This section describes a search among 8 crystals that contain beryllium for one whose minimum direct gap equals 3.3 eV, within 0.1 eV. Each candidate is calculated individually with PBE in VASP 6.6.1.

Earlier calculations provide the volume per atom for every candidate, as summarised in the following table.

\begin{tabular}{lrr}
\hline
candidate & structure & volume per atom (Å³) \\
\hline
BeCd3SeS3 & P3m1 & 23.99 \\
ZnBe3O4 & Amm2 & 8.65 \\
La2BeSnO6 & R-3 & 12.07 \\
ZnBeO2 & I-42d & 9.30 \\
Li2Be2GeS & P4mm & 13.93 \\
BeCdSi2P4 & I-4 & 19.16 \\
Zn2BeO3 & Imm2 & 10.32 \\
Be3Cd3Se2S4 & P3m1 & 20.97 \\
\hline
\end{tabular}

Earlier results for crystals that contain beryllium show that those with a larger volume per atom mostly have a smaller minimum direct gap. This relation is used to guide the choice of candidates.

1. Li2Be2GeS is taken as the first candidate. The calculated minimum direct gap is 0.9 eV.
2. As the result is too low, a candidate with a smaller volume per atom is taken next. For ZnBe3O4 (8.65 Å³), the calculation gives 3.5 eV.
3. A straight line through the last two results places the target at a volume per atom of about 9.06 Å³. Of the remaining candidates, ZnBeO2 comes closest, at 9.30 Å³, and gives 2.7 eV.

After three runs, the workflow stops with no result in the required range. The selection rule, applied to the values computed so far, indicates a volume per atom between 8.65 Å³ and 9.30 Å³ for the wanted crystal. None of the candidates not yet computed lies in this range. The value closest to it is 3.5 eV, obtained for ZnBe3O4.